Here is how I found the strain along [0001] under uniaxial stress at which HfN (NiAs type) has a volume per atom of 11.82 Å³, to within 0.01 Å³. All runs were done with MACE-MPA-0 in MACE. Bear in mind that the calculations can be set up at 0, +1.2, +2.4 and +3.6 % and at no other settings.

The first run, at 0 %, gave 11.67 Å³. Since the value was too low and stretching a crystal usually gives it more volume, the sensible next step was +2.4 %. It gave 11.81 Å³. Since this lies within the tolerance, the search was complete after two runs.